This search targets a Young's modulus of 116.8 GPa (within 10.0 GPa) among 11 crystals of three elements. I calculate candidates one by one with SevenNet-0 in SevenNet.

I start from the mean nearest-neighbour distance values of the candidates, known from earlier calculations and collected in the following table.

```
candidate	mean nearest-neighbour distance (Å)
AlAgO2 (R-3m)	1.9881
HfMnCo (Imma)	2.5445
Ga2FeCo (Pmc2_1)	2.4911
Sr2MgSb2 (Cmc2_1)	3.0672
Zr3Mn3Bi2 (R32)	2.7903
Cr2MoB12 (Immm)	1.8356
Ni6Si5Ge (Pm)	2.3510
SiSn3O8 (R-3)	1.9243
NaInS (P4/mmm)	2.7076
NaCrTe2 (R-3m)	2.8999
Si7PbC8 (P3m1)	1.9202
```

For crystals of three elements, earlier results indicate that the Young's modulus is mostly lower where the mean nearest-neighbour distance is larger. This guides my choice.

For the first candidate, Cr2MoB12, the calculation gives 301.9 GPa.

Too high. A crystal with a larger mean nearest-neighbour distance comes next, namely NaInS at 2.7076 Å, which gives 23.1 GPa.

A linear estimate from the last two points gives a mean nearest-neighbour distance of about 2.4145 Å. I therefore calculate Ni6Si5Ge, with 2.3510 Å the closest remaining, and get 92.3 GPa.

Since the value is too low, the next candidate should have a smaller mean nearest-neighbour distance. I take AlAgO2 (1.9881 Å), which yields 137.8 GPa.

I stopped the search once no untried candidate remained with mean nearest-neighbour distance between 1.9881 Å and 2.3510 Å, the range implied by my results and by the search rule. In total I made four runs. The closest I came was AlAgO2's 137.8 GPa.